Aim of this series: pick out, from 12 crystals of space group P-4m2, a crystal with a volume per atom of 23.25 Å³ within 0.60 Å³, calculating one candidate at a time with PBEsol in VASP 6.6.1. Known beforehand, the mean atomic mass of each candidate is listed below.

| candidate | mean atomic mass (u) |
|---|---|
| Al2Ga2Sb3N | 71.6 |
| Al2CuPtRu2 | 85.8 |
| Ca3Hf3Cd2C2 | 90.5 |
| Zr2NiPtGe2 | 96.9 |
| Ni3Cu7Ag2 | 69.7 |
| Ba3Sr3Pb2S2 | 115.3 |
| Sc2PdPtSb2 | 105.8 |
| MgZn3O4 | 35.6 |
| Al3AuAs2Se2 | 73.2 |
| GePbC2 | 76.0 |
| Hf3NbO8 | 63.0 |
| In3AuAs2Se2 | 106.2 |

The next candidate was chosen using earlier results for crystals of space group P-4m2, in which a higher mean atomic mass mostly came with a larger volume per atom.

1. Run 1 was on Ba3Sr3Pb2S2. The volume per atom came to 39.17 Å³.
2. Too high, so a crystal with a lower mean atomic mass was taken next: Al2Ga2Sb3N (mean atomic mass 71.6 u). It gave 23.69 Å³.

Its result lay within the tolerance, so this was the crystal looked for. The search ended after two runs.